**Selection of crystals that contain niobium by Young's modulus**

Which of 11 crystals that contain niobium has a Young's modulus of 489.9 GPa, within 10.0 GPa? The Young's modulus is calculated for one candidate at a time with PET-MAD-S 1.6 in UPET 0.3.1. The volume per atom of each candidate, known from earlier calculations, is listed below.

```
candidate     structure  volume per atom (Å³)
Nb4CS3             P3m1                  14.8
ScNbB2           Pmn2_1                  12.1
TaNb2N3             R32                  10.9
TaNbPd2            Pmma                  16.5
TiNbAl6          P4/mmm                  15.7
Nb4WMo3          I4/mmm                  16.9
Nb3WSi2              C2                  15.8
Ta2NbN3           P-62c                  11.5
TaNb3Ge2Se2          C2                  17.6
TaNbTeC            Imm2                  16.6
TaNbW2Si6Ge2         Pc                  14.3
```

Earlier results for crystals that contain niobium show that those with a larger volume per atom mostly have a lower Young's modulus, which guides the choice of candidates.

The first candidate, TaNb3Ge2Se2, gives a Young's modulus of 228.5 GPa. To raise the result, ScNbB2, with a smaller volume per atom of 12.1 Å³, is calculated next: 339.1 GPa. Since the value is too low, TaNb2N3 follows, with its smaller volume per atom of 10.9 Å³. The result is 495.8 GPa. It is thus the crystal sought, found after three runs.